The search is for a crystal among 12 crystals that contain oxygen whose band gap is 5.197 eV, within 0.200 eV. Candidates are calculated one at a time with HSEsol in the unnamed code. The geometries come from an earlier relaxation with PBEsol. The search can draw on the mean atomic mass of each candidate, already known and given in the table below.

| candidate | structure | mean atomic mass (u) |
|---|---|---|
| In2Ag3BiO6 | C2/m | 72 |
| Ba4ScTa2SbO12 | P4/mmm | 63 |
| YAgTeO | P3m1 | 85 |
| SrSc2HfO6 | Imm2 | 45 |
| GeO2 | Pbcn | 35 |
| ZrHfTi2Pb4O12 | I4mm | 69 |
| GaIn3O6 | R3 | 51 |
| BaCaTi2O6 | P4/mmm | 37 |
| Y2GaInO6 | P-6m2 | 46 |
| Sr2MnInO5F | Pmmm | 44 |
| Mg3ZnO4 | Cmmm | 25 |
| ScTaO4 | Cmc2_1 | 48 |

Previous results for crystals that contain oxygen show mean atomic mass and band gap mostly moving in opposite directions, those with a higher mean atomic mass having a smaller band gap. This guides the selection.

The first candidate is ZrHfTi2Pb4O12, whose band gap comes out as 2.892 eV.

The result is too low. The next candidate therefore has a lower mean atomic mass: GaIn3O6, at 51 u, which gives 2.882 eV.

Against the rule of thumb, GaIn3O6 moved the value away from the target. The mean atomic mass alone does not decide the result, and the search continues. To raise the value, a crystal with a lower mean atomic mass is needed. GeO2, with 35 u, gives 3.718 eV.

Too low a result calls for a lower mean atomic mass. The choice falls on Mg3ZnO4, whose mean atomic mass is 25 u, and it gives 5.176 eV.

The search ends with Mg3ZnO4, whose value of 5.176 eV lies within the tolerance, after four runs.